## Tuning the density of Ni4Si3Ge (Pm) by share of Ni replaced by Pt

Sought: the share of Ni replaced by Pt that gives Ni4Si3Ge (Pm) a density of 8.257 g/cm³ ± 0.300 g/cm³. Method: r2SCAN. Program: the unnamed code. Calculations are available only at 0, 25, 50, 75 and 100 %.

The first run, at 0 %, gives 6.637 g/cm³.
The value from the first run, taken at the outermost setting, was too low. This left one side of the range open, and 25 % was tried next, with the result 8.382 g/cm³.
This is within the tolerance of the target, and the search ends.
Exactly 8.257 g/cm³ corresponds, by interpolation between the runs, to about 23.2 %.